Using GPAW 26.7.0 with HSE06@PBE, we look for the thickness of a film with (111) faces at which the electron affinity of SrF2 (fluorite) comes to 1.07 eV, to within 0.01 eV. Relaxation of the structures had been done with PBEsol ahead of these runs. Runs are possible only at 6.6, 10, 13.3 and 16.6 Å.

At 13.3 Å, the first run gives 1.04 eV. With the value below target and no direction yet known, a run at 6.6 Å follows and yields 1.12 eV.

Bracketed by 6.6 Å and 13.3 Å, the target calls for a run at 10 Å, which gives 1.07 eV. This falls within the tolerance, so the search for 1.07 eV ends with three runs.